A target volume per atom among crystals of space group R-3m

Among 13 crystals of space group R-3m, we seek one with a volume per atom of 7.1 Å³ within 0.8 Å³. The calculations use RPBE as implemented in VASP 6.6.1, one candidate at a time. The table below lists the known mean atomic mass of each candidate.

```
candidate	mean atomic mass (u)
FeAu	126.41
Bi	208.98
BiTe	168.29
PdPt	150.75
GaP	50.35
CuAu	130.26
P	30.97
B	10.81
Te	127.60
Sb	121.76
Li	6.94
Pd2Bi2Te	151.68
CaO	28.04
```

Earlier results for crystals of space group R-3m show that a higher mean atomic mass mostly goes with a larger volume per atom. This trend guides the choice of candidates.

We compute Pd2Bi2Te first and obtain 26.4 Å³. Since the value is above the target, we try B, with a lower mean atomic mass of 10.81 u. This gives 7.4 Å³. This lies within the tolerance, so this crystal is the one looked for.